## The density of GeSn2C (P-4m2) as a function of the biaxial strain in the (001) plane

To determine the biaxial strain in the (001) plane at which GeSn2C (P-4m2) attains a density of 6.28 g/cm³, within 0.01 g/cm³, a series of r2SCAN calculations was carried out in GPAW 26.7.0. Calculations are available only at -2, -1, 0, +1 and +2 %, so the search is confined to these settings.

A first run at 0 % produces 6.14 g/cm³. Because stretching a crystal usually lowers its density, a result that is too low points to the side of the range where −2 % lies, and the run at that setting gave 6.28 g/cm³. This is close enough to the target of 6.28 g/cm³, and the search ended after two runs.